Using Stillinger-Weber in LAMMPS, we calculate the density of 8 crystals of space group C222 one at a time until one reaches 5.3 g/cm³, within 0.1 g/cm³.

The table lists the mean atomic mass of each candidate, which we already know.

| candidate | mean atomic mass (u) |
|---|---|
| CdHg2Te3 | 149 |
| Zn3Te2S | 81 |
| Zn5Te2SeS2 | 73 |
| Zn5TeSeS3 | 63 |
| ZnCd3HgTe4Se | 119 |
| Cd6TeSeS4 | 84 |
| CdHg2S3 | 102 |
| CdHg2Se3 | 125 |

Among crystals of space group C222, a higher mean atomic mass mostly goes with a higher density, according to earlier results. This guides our next pick. First we calculate Zn5TeSeS3, which gives a density of 4.7 g/cm³. Since the value lies below the target, we move to a higher mean atomic mass and take Zn3Te2S, at 81 u. It yields 5.3 g/cm³. With this crystal the search is complete after two runs, since it is the one we are looking for.